This search looked for a crystal among 9 films that contain gallium whose surface energy was 1.471 J/m² to within 0.060 J/m². Each candidate was calculated separately with r2SCAN+rVV10 in the unnamed code. Values of mean nearest-neighbour distance for each candidate, taken from earlier calculations, were as follows.

```
candidate	crystal structure	film	mean nearest-neighbour distance (Å)
GaInAs2(11-20)	P3m1	10.4 Å	2.4977
ScAl2GaP4(110)	P4/mmm	12.9 Å	2.4920
GaAg2BS4(100)	I-4	8.2 Å	2.0941
Ga4Ni3(001)	C2/m	4.6 Å	2.3725
GaP(110)	zinc blende	7.8 Å	2.3278
GaNiPdAs(010)	Pmn2_1	5.6 Å	2.4024
MgGa3Ni4(10-10)	R-3m	3.6 Å	2.3620
GaNi7P2(100)	I4/mmm	7.2 Å	2.2311
Y2ScGaN4(11-20)	R3m	4.9 Å	2.0996
```

Candidates were picked using a trend seen in earlier results for films that contain gallium, where those with a larger mean nearest-neighbour distance mostly showed a lower surface energy. For the first candidate, GaNi7P2(100), the calculated surface energy was 2.144 J/m². The value was too high. The search moved to a larger mean nearest-neighbour distance with Ga4Ni3(001) (2.3725 Å), which gave 1.489 J/m². This crystal was within the tolerance of the target, and the search ended after two runs.